We have 11 crystals that contain tellurium to choose from. We want one with an effective hole mass of 0.20 mₑ, give or take 0.01 mₑ. Each candidate is calculated in turn with LDA in CP2K 2026.2. We did not relax the structures with the same method. That step was done with PBEsol.

First, the band gap of every candidate. Earlier calculations give these values:

```
candidate,band gap (eV)
Pb6Te2SeS3 (P3m1),0.67
Mg2Hg3Te5 (Imm2),0.32
In4TeSeS2 (Pm),0.39
ZnCd3Te4 (P3m1),0.66
MgZn5Te3S3 (P3m1),0.32
Zn6Te3Se2S (Pm),0.83
Mg7ZnCd2Te10 (Pm),1.42
Ge3TeSeS (Cm),0.30
Mg6Te3Se2S (Pm),1.69
K3La2YTe6 (C2/m),1.26
Ge2SnTe2Se (P3m1),0.36
```

Earlier results give us a rule of thumb for crystals that contain tellurium. When the band gap is larger, the effective hole mass is mostly larger too. This guides which candidate we try.

1. We start with Mg7ZnCd2Te10. The result is 0.32 mₑ.
2. That is too high. So next we pick a crystal with a smaller band gap: Zn6Te3Se2S, at 0.83 eV. It gives 0.19 mₑ.

The search is over after two runs: this crystal is the one we were looking for.